For W2TeSe3 (single layer), the strain along the line at right angles to a shortest lattice vector under uniaxial stress is varied until the mean nearest-neighbour distance reaches 2.5494 Å within 0.0020 Å. Each run is a PBEsol calculation in VASP 6.6.1. Results are available for -3, -1.5, 0, +1.5 and +3 %, and nowhere in between.

The first run, at 0 %, gives 2.5551 Å. It is known that stretching a crystal usually moves its atoms apart. With the current value too high, the next setting is -1.5 %, and it gives 2.5460 Å. Although the target of 2.5494 Å lies between the results for -1.5 % and 0 %, no available setting reaches it within the tolerance. These two settings are neighbours. The closest result belongs to -1.5 %, at 2.5460 Å, and interpolating linearly gives about -0.9 % for the target.